**Search among crystals that contain tungsten for a target mean nearest-neighbour distance**

Which of 12 crystals that contain tungsten has a mean nearest-neighbour distance of 2.7835 Å, within 0.0090 Å? The mean nearest-neighbour distance is calculated with rVV10 in the unnamed plane-wave code, one candidate at a time. Each candidate's mean atomic mass is known beforehand and given in the table.

```
candidate          mean atomic mass (u)
NbWMo2Se8 (Pmm2)                  91.70
Nb3WTe4Se4 (P3m1)                107.40
W2TeSe3 (Cm)                     122.03
Ta2W2Se5S3 (P3m1)                101.72
HfWTe3S (P3m1)                   129.53
NbWMo2Se8 (P-6m2)                 91.70
W4Te7Se (Pm)                     142.29
W3SnSe4S4 (P-6m2)                 92.86
PtWSe2S2 (C2/m)                  100.16
WTe2 (Pa-3)                      146.35
W2Te3Se (Cm)                     138.24
WMoTe4 (P-3m1)                   131.70
```

Earlier results for crystals that contain tungsten show that those with a higher mean atomic mass mostly have a larger mean nearest-neighbour distance. This guides the choice of candidates.

1. For the first candidate, PtWSe2S2, the mean nearest-neighbour distance is found to be 2.4785 Å.
2. Since the result is too low, WTe2 is chosen next for its higher mean atomic mass of 146.35 u. The result is 2.7827 Å.

The target is met by WTe2, with a value of 2.7827 Å.